HfSe2 (CdI2 type): the strain along [11-20] under uniaxial stress required for a given band gap

Calculations with LDA in FLEUR MaX-R8.1 were used to find the strain along [11-20] under uniaxial stress at which HfSe2 (CdI2 type) has a band gap of 0.285 eV, within 0.009 eV. All structures used here had first been relaxed with r2SCAN+D3(BJ). The answer has to be looked for among -1.5, -1, -0.5 and 0 %, since runs are possible at these settings only.

First, a run at 0 % was made, giving 0.341 eV. Since the first run already used an extreme setting and its value came out too high, the search could only continue in one direction. The next run was made at −0.5 %, which gave 0.285 eV. With this result the target of 0.285 eV is reached within the tolerance, and the search was ended after two runs.